**Selecting from crystals that contain aluminium by band gap**

Among 9 crystals that contain aluminium, we look for a band gap of 4.43 eV, within 0.20 eV. The band gap of each candidate is calculated in turn, with HSE06@PBE in GPAW. The structures used here had already been relaxed with another method, PBE. We do know one thing in advance: the mean atomic mass of each candidate, listed below.

```
candidate       structure  mean atomic mass (u)
Al2Ga2InSb2As3         Cm                  77.7
Al2SbAs                Cm                  62.7
AlGaSbP                Pm                  62.4
AlGa3InAs5             Cm                  72.6
GaAl3N4            Pmc2_1                  25.8
BaAl2SnO6             R32                  40.6
LuYAl2O6             Pmma                  41.4
GaAlAs2                C2                  61.6
Al3B5N8                C2                  15.4
```

We can use what is known about crystals that contain aluminium. In earlier results, those with a higher mean atomic mass mostly had a smaller band gap, and we choose the next candidate accordingly. We begin with BaAl2SnO6, which gives 1.67 eV. Too low. We therefore choose Al3B5N8, with a lower mean atomic mass of 15.4 u, and obtain 4.33 eV. This result agrees with 4.43 eV within the tolerance, and the search ends with this crystal after two runs.